The task is to find which of 12 crystals of space group P4/mmm has a mean nearest-neighbour distance of 3.4922 Å, within 0.0600 Å. The mean nearest-neighbour distance is calculated for one candidate at a time with PBE in VASP. For each candidate, the mean atomic mass is known in advance. The values are as follows.

| candidate | mean atomic mass (u) |
|---|---|
| MnFe2Co | 56.39 |
| LuYTi2O6 | 45.56 |
| KNaCl2 | 33.25 |
| CsBaI2Cl | 111.90 |
| Sc2HfPbO6 | 57.16 |
| Fe2Co2NiPd | 65.78 |
| Mn6Co2CN | 47.35 |
| Al2PtRh | 87.99 |
| CoNi3Si8 | 38.31 |
| Ni2PdPt | 104.72 |
| CsRbCl2 | 72.32 |
| La2TiVO6 | 47.26 |

Among crystals of space group P4/mmm, a higher mean atomic mass has in earlier results mostly gone with a larger mean nearest-neighbour distance, and the choice is made accordingly. Starting with KNaCl2, the calculated mean nearest-neighbour distance is 3.0455 Å. This is below the target, so a crystal with a higher mean atomic mass is taken next: MnFe2Co, with a mean atomic mass of 56.39 u. It gives 2.4497 Å. Contrary to expectation from the mean atomic mass, the result for MnFe2Co is further from the target. The search proceeds with the remaining candidates. With the value too low, the next choice is Ni2PdPt, whose mean atomic mass of 104.72 u is higher. The calculation gives 2.6328 Å. Since the value falls short of the target, the search moves to a higher mean atomic mass and takes CsBaI2Cl (111.90 u). Its result is 3.4719 Å. This lies within the tolerance, which identifies this crystal as the one sought.